**Tuning the density of W4MoAs4C (P3m1) by biaxial strain in the (11-20) plane**

Target: density of W4MoAs4C (P3m1) equal to 12.888 g/cm³, tolerance 0.020 g/cm³. Variable: biaxial strain in the (11-20) plane. Method: r2SCAN. Program: GPAW 26.7.0. Runs are available only at the following settings: -2.25, -1.5, -0.75 and 0 %.

The first run is made at 0 % and gives 12.719 g/cm³. Because stretching a crystal usually lowers its density, and the value obtained so far is too low, the search moves to -1.5 %. This run gives 12.935 g/cm³.

Bracket: -1.5 % to 0 %. Next setting: -0.75 %. Result: 12.828 g/cm³. -1.5 % and -0.75 % are neighbouring settings, and the target of 12.888 g/cm³ lies between their results. Neither result is within the tolerance. The closer one is obtained with -1.5 %: 12.935 g/cm³. Linear interpolation between the two results reaches the target at about -1.17 %.